Using the unnamed code with r2SCAN, we calculate the ionisation energy of 12 films with (11-20) faces that contain arsenic one at a time, until one reaches 4.846 eV within 0.020 eV.

For each candidate, the band gap from earlier calculations is as follows.

```
candidate	crystal structure	film	band gap (eV)
Ga2In2SbAsN2(11-20)	–	7 Å, Sb at the surface	0.25
AlInSbAs(11-20)	P3m1	10.8 Å	1.23
Ga2In3As3P2(11-20)	R3m	6.2 Å	0.74
Ga2In2AsPN2(11-20)	–	7 Å, P at the surface	0.21
AlGaBAs3(11-20)	P3m1	7.7 Å	1.07
ZnSnSbAs(11-20)	R3m	10.6 Å	0.48
CuGeAsSe(11-20)	R3m	7.9 Å	0.39
Al3InSb3As(11-20)	R3m	8.7 Å	0.79
Ga4Sb2AsP(11-20)	–	8 Å, P at the surface	1.10
Al4Sb3As(11-20)	R3m	6.4 Å	0.38
Ga2SbAs(11-20)	R3m	10.4 Å	0.77
Ga2In3As5(11-20)	R3m	4.2 Å	1.86
```

Earlier results for films with (11-20) faces that contain arsenic show that those with a larger band gap mostly have a higher ionisation energy. This guides the choice of candidates.

1. The first candidate is Ga2SbAs(11-20), with an ionisation energy of 4.892 eV.
2. The value lies above the target. Next is Ga2In3As3P2(11-20), whose band gap of 0.74 eV is smaller, and it gives 5.307 eV.
3. The result of Ga2In3As3P2(11-20) moved away from the target, against the rule of thumb, so band gap is not all that counts. The search continues. With the result too high, we turn to Ga2In2AsPN2(11-20), which has a smaller band gap (0.21 eV). Result: 4.829 eV.

That matches the target of 4.846 eV, and the search among crystals stops here.